Setting the biaxial strain in the (0001) plane to reach a target mean nearest-neighbour distance in MoSe2 (P6_3/mmc)

Using PET-OMat-S+D3(BJ) in UPET, we searched for the biaxial strain in the (0001) plane at which MoSe2 (P6_3/mmc) has a mean nearest-neighbour distance of 2.520 Å, within 0.001 Å. Only -2, -1, 0, +1 and +2 % are available as settings for the runs.

The first run, at 0 %, gives 2.526 Å. It is known that stretching a crystal usually moves its atoms apart. The result so far was too high, so the next setting was -2 %. This gave 2.514 Å.

A straight line through the last two runs points to about -1.0 %. The run at -1 %, the nearest setting, gives 2.520 Å. This meets the target within the tolerance. The search required three runs.

The table summarizes the runs described above in chronological order.

| strain (%) | mean nearest-neighbour distance (Å) |
|---|---|
| 0 | 2.526 |
| -2 | 2.514 |
| -1 | 2.520 |